### Which of the films with (111) faces has the wanted work function?

Consider 13 films with (111) faces. Using PBE in Quantum ESPRESSO 7.5, we calculate the work function candidate by candidate until one reaches 4.78 eV within 0.07 eV. The table below lists, for each candidate, the mean nearest-neighbour distance obtained in earlier calculations.

```
candidate      crystal structure                     film  mean nearest-neighbour distance (Å)
CoSi2(111)              fluorite                    6.2 Å                               2.2960
LaPb3(111)            Cu3Au type                   11.5 Å                               3.3989
Pt(111)                      fcc                   20.6 Å                               2.7987
Au(111)                      bcc                    8.6 Å                               2.7662
Nb2In5(111)                    –   8 Å, Nb at the surface                               2.9434
In(111)                      bcc                    6.6 Å                               3.2094
LaIn3(111)            Cu3Au type                   11.1 Å                               3.3243
Al3Pd2Ge(111)                  –  14 Å, Ge at the surface                               2.5472
Ti2Al3(111)                    –  12 Å, Ti at the surface                               2.7898
Ti3Sn(111)            Cu3Au type                    4.8 Å                               2.7587
Al(111)                      fcc                   14.0 Å                               2.8532
Co3W(111)             Cu3Au type                    8.3 Å                               2.4363
La3Ga(111)            Cu3Au type                   11.4 Å                               3.2599
```

Earlier results for films with (111) faces show that mean nearest-neighbour distance and work function mostly move in opposite directions, so that a larger mean nearest-neighbour distance tends to go with a smaller value of work function. We use this to guide the choice among the candidates. For Ti3Sn(111), our first candidate, the result is 4.24 eV. This is too low, so we turn to a crystal with a smaller mean nearest-neighbour distance: Al3Pd2Ge(111), whose mean nearest-neighbour distance is 2.5472 Å. It gives 4.67 eV. From a linear estimate through the last two results, the target should lie at a mean nearest-neighbour distance near 2.4931 Å. Of the candidates still open, Co3W(111) at 2.4363 Å is nearest. It gives 5.13 eV. Having completed three runs, we can state the outcome of the exercise. The rule of the search, read against the results obtained, requires a mean nearest-neighbour distance between 2.4363 Å and 2.5472 Å if the crystal is to reach 4.78 eV. Since none of the remaining candidates has a mean nearest-neighbour distance in that range, the search stops here without a match, the nearest result being 4.67 eV for Al3Pd2Ge(111).